Using UPET at the PET-OMat-S level, I search for the share of Al replaced by Ti that brings the mean nearest-neighbour distance of Al4CoNiRh2 (P4/mmm) to 2.5547 Å, with a tolerance of 0.0050 Å. Only the settings 0, 25, 50, 75 and 100 % could be computed, so the answer has to be chosen from among them.

A first calculation at 100 % results in 2.6469 Å. My first result, obtained at one limit of the settings, exceeded the target. With only one direction left to explore, I ran 75 % next and obtained 2.6034 Å. The last two runs, joined by a straight line, put the target at roughly 47 %. At 50 %, the nearest available setting, I find 2.5813 Å. Following a straight line through the last two runs, the target should lie near 20 %. The nearest available setting, 25 %, gives 2.5565 Å. This is close enough to 2.5547 Å to meet the tolerance, and I stopped there.